Biaxial strain in the (001) plane and the density of AlGa2As2P (Pm)

Calculations with PBEsol in VASP were used to find at which biaxial strain in the (001) plane the density of AlGa2As2P (Pm) came to 4.26 g/cm³, within 0.01 g/cm³. Runs were possible only at -2, -1, 0, +1 and +2 %.

The starting point was 0 %, where the value came out as 4.39 g/cm³.

The value so far was too high. Since stretching a crystal usually lowers its density, the next run used +2 %, which gave 4.26 g/cm³.

That value was close enough to 4.26 g/cm³, and the search stopped there, having taken two runs.